Search over share of Co replaced by Ni for a chosen volume per atom of CoSi2 (fluorite)

The task is to find the share of Co replaced by Ni at which CoSi2 (fluorite) has a volume per atom of 12.80 Å³, to within 0.03 Å³. I use PBE in Quantum ESPRESSO 7.5 for the runs. Calculations can be run at 0, 25, 50, 75 and 100 %, but not at values in between or beyond these.

I start at 25 %, which gives 12.91 Å³. The value is above the target. With a single run I cannot tell which direction lowers it, so I try 50 % next and get 13.00 Å³.

The last step went the wrong way, so I run at 0 %, on the other side. It gives 12.81 Å³. This result is close enough to the target of 12.80 Å³, and I end the search after three runs.